### Finding the thickness of a hydrogen-capped film with (11-20) faces that gives SiGe3 (R3m) the wanted band gap

At which thickness of a hydrogen-capped film with (11-20) faces does SiGe3 (R3m) have a band gap of 1.06 eV? We accept a deviation of 0.06 eV. The calculations use LDA in VASP 6.6.1. The structures used here come from an earlier relaxation with r2SCAN, which is another method. The available settings are 4, 6, 7.9 and 9.9 Å. No other values can be used.

First we calculate at 4 Å. This gives 1.95 eV. The result of the first run, at an end setting, is too high. This leaves settings on one side only. So 7.9 Å is the next choice. It gives 1.10 eV. We are close enough to 1.06 eV now, so we stop. In total we made two runs.